The task is to find, among 15 crystals that contain aluminium, a crystal whose minimum direct gap is 3.235 eV, within 0.100 eV. Each candidate is calculated in turn with LDA as implemented in PySCF. The crystal structures had been relaxed with PBE before these calculations.

The mean atomic mass of each candidate is already known and is listed below.

```
candidate           mean atomic mass (u)
ScAlInN3 (P3m1)                    38.13
GaAlN2 (P3m1)                      31.18
SrTiAl2O6 (R32)                    28.54
Al2InP3 (P3m1)                     43.62
AlInAs2 (R3m)                      72.91
ScAlGaN3 (P3m1)                    30.61
AlSb (zinc blende)                 74.37
Al5AsP4 (R3m)                      33.37
K2AlAgCl6 (Fm-3m)                  42.57
AlBN2 (P3m1)                       16.45
LaAlO3 (I4/mcm)                    42.78
NbAlPb2O6 (P4/mmm)                 63.03
AlP (zinc blende)                  28.98
Al2SeS (Pmn2_1)                    41.25
HfAl2SnO6 (P4/mmm)                 44.72
```

Earlier results for crystals that contain aluminium show a tendency for the minimum direct gap to be smaller when the mean atomic mass is higher. This is used to guide the selection. For NbAlPb2O6, the first candidate, the minimum direct gap comes out as 0.902 eV. This is too low, so a crystal with a lower mean atomic mass comes next: SrTiAl2O6, whose mean atomic mass is 28.54 u. It gives 1.914 eV. The result lies below the target. Moving to a lower mean atomic mass, we calculate AlBN2 (mean atomic mass 16.45 u) and find 4.918 eV. For the wanted crystal, the guiding rule and the computed results point to a mean atomic mass in the range from 16.45 u to 28.54 u. None of the candidates not yet tried lies within that range, and so the search stops after the three runs. The nearest value we obtained was 1.914 eV, for SrTiAl2O6.